Target for this search: a band gap of 4.50 eV, within 0.10 eV, among 12 crystals that contain lanthanum. The candidates are calculated one by one with AM05 in SIESTA 5.4.2. Structural relaxation was carried out separately, with PBE, before the present calculations.

The mean atomic mass is already known for every candidate and is listed below.

| candidate | mean atomic mass (u) |
|---|---|
| LaLuO3 (P-3m1) | 72 |
| LaYAl2O6 (R32) | 38 |
| Ba2LaNbO6 (C2/m) | 60 |
| LaCrO3 (Pnma) | 48 |
| LaAsTe3 (P2_1/m) | 119 |
| Li3LaSeC (P3m1) | 42 |
| LaAsS3 (P2_1/m) | 62 |
| LaYAl2O6 (I-42m) | 38 |
| LaScTiSnO6 (F-43m) | 45 |
| LaPd3 (Cu3Au type) | 115 |
| LaTiAlSnO6 (F-43m) | 43 |
| La2LuAl3O9 (Cmmm) | 45 |

Earlier results for crystals that contain lanthanum show that those with a higher mean atomic mass mostly have a smaller band gap. This trend guides the choice of candidates here.

Starting with LaAsS3, the result was 1.24 eV.

The result falls short of the target. The next candidate is therefore LaYAl2O6 (R32), whose mean atomic mass is lower at 38 u. Its result was 4.51 eV.

This identifies the crystal in question, and no further candidates were examined.